## Which pressure brings the band gap of SrSe (rock salt) to its target value

For SrSe (rock salt) we set out to find the pressure at which its band gap reaches 2.33 eV, within 0.01 eV, by calculation with optB88-vdW in SIESTA. The set of settings we were able to run comprises 0, 1, 2 and 4 GPa and nothing else.

The search opened with a run at 0 GPa, which gave 2.53 eV. Since the first result was too high and had come from a setting at the edge of the range, every remaining candidate lay on a single side of it. The search moved to 2 GPa, and this run gave 2.43 eV. Drawing a straight line through the two most recent results puts the target near 4.0 GPa. We therefore chose 4 GPa, which is as close as the settings allow, and found 2.33 eV. This lies within the tolerance, so the search ended here after three runs.